# The net spin moment per atom of crystals that contain iron: a targeted screening

Which of 10 crystals that contain iron has a net spin moment per atom of 1.357 μB, within 0.060 μB? We calculate the net spin moment per atom one candidate at a time with PBEsol in FLEUR. Before these calculations, the structures had been relaxed with r2SCAN. The table below gives the density of states near the Fermi level of each candidate, taken from earlier calculations.

```
candidate,structure,DOS within 0.2 eV of the Fermi level (states/eV per atom)
GaFe3,Cu3Au type,0.53
BiFeO3,cubic perovskite,0.52
AlFeCo2,Heusler,0.28
MnFePt6,P4/mmm,0.81
Fe2CoSn,F-43m,0.74
FeNi3,Cu3Au type,0.74
Fe4Co5Ni,P4/mmm,0.89
Sr2FeBiO6,Fm-3m,0.18
Fe7Ru,Fm-3m,1.53
FeNi,P4/mmm,0.65
```

Previous results for crystals that contain iron suggest that their net spin moment per atom mostly rises with the density of states near the Fermi level, being larger where the density of states near the Fermi level is higher. This relation guided which candidates were tried.

1. The first candidate is Sr2FeBiO6, whose net spin moment per atom comes out as 0.439 μB.
2. This is too low, so a crystal with a higher density of states near the Fermi level comes next: Fe2CoSn, whose density of states near the Fermi level is 0.74 states/eV per atom. It gives 1.372 μB.

Since this result lies within the tolerance, the crystal is the one sought, and no further candidates were needed.